This memo describes a search among 12 crystals of space group P-3m1 for one with a mean nearest-neighbour distance of 3.084 Å, within 0.040 Å. Candidates are calculated one by one with PET-MAD-S 1.6 in UPET 0.3.1.

Known values of the mean atomic mass for the candidates are as follows.

```
candidate	mean atomic mass (u)
Al5Cu	33.08
Ge2SnSe3	83.48
Ba2ZrHfTe6	131.00
Ge2SnTe3	107.80
Zr2SN2	48.50
NbRuN2	55.50
Sn3Te2Se	115.05
GaInCu2O4	46.95
Ge2SnS3	60.02
HfTiVN3	53.22
Mg3Sb2	63.29
TaMoN2	76.23
```

For crystals of space group P-3m1, earlier results indicate that the mean nearest-neighbour distance is mostly larger where the mean atomic mass is higher. This trend is used to select the next candidate. For TaMoN2, the first candidate, the calculated mean nearest-neighbour distance is 2.203 Å. With the result too low, a candidate with a higher mean atomic mass is selected, namely Ba2ZrHfTe6 at 131.00 u. It yields 3.080 Å. This crystal matches the target of 3.084 Å within the tolerance. The search ends after two runs.